Calculations with PBEsol in Quantum ESPRESSO 7.5 serve to locate the share of Cd replaced by Be at which CdTe (zinc blende) reaches a volume per atom of 30.831 Å³, within 0.600 Å³. The available settings were limited to 0, 25, 75 and 100 %.

Starting at 100 %, the calculation gives 22.073 Å³. A value below the target came from the very first run, which used an extreme setting. Only the settings on the opposite side are left, and 25 % is tried next, giving 30.856 Å³. Here the target of 30.831 Å³ is met within the tolerance, after two runs in total.